Question: which of 14 crystals that contain lead has a maximum zone-centre phonon frequency without LO shift of 238.11 cm⁻¹, within 20.00 cm⁻¹? The maximum zone-centre phonon frequency without LO shift is calculated with PET-MAD-S 1.6 in UPET 0.3.1, one candidate at a time. Earlier calculations give the volume per atom of each candidate:

\begin{tabular}{lr}
\hline
candidate & volume per atom (Å³) \\
\hline
Sn5PbC6 (P3m1) & 16.450 \\
Na2PbClF6 (Fm-3m) & 21.160 \\
Ge2Pb (P-6m2) & 29.155 \\
Ag4PbP10 (R3m) & 21.403 \\
Co2NiPbO4 (P2/m) & 10.837 \\
Pb6TeSe2S3 (C2/m) & 29.269 \\
Si3Pb (P3m1) & 24.854 \\
Cd4PbS5 (I4/mmm) & 21.540 \\
Ge2SnPb5C2 (R3m) & 25.947 \\
ScPb2PTe6 (Fm-3m) & 32.341 \\
HgPbS2 (R-3m) & 23.818 \\
SnPb3Te4 (C2/m) & 34.493 \\
Zn2Pb2TeSe2S (P3m1) & 30.454 \\
GeSn2Pb (Pmm2) & 33.882 \\
\hline
\end{tabular}

For crystals that contain lead, earlier results indicate that the maximum zone-centre phonon frequency without LO shift is mostly lower where the volume per atom is larger. The search uses this to decide which candidate to try.

Starting with Co2NiPbO4 gives a maximum zone-centre phonon frequency without LO shift of 670.71 cm⁻¹. Too high. Next is a crystal with a larger volume per atom, Ge2Pb at 29.155 Å³. Result: 249.94 cm⁻¹. That matches 238.11 cm⁻¹. Search done after two runs.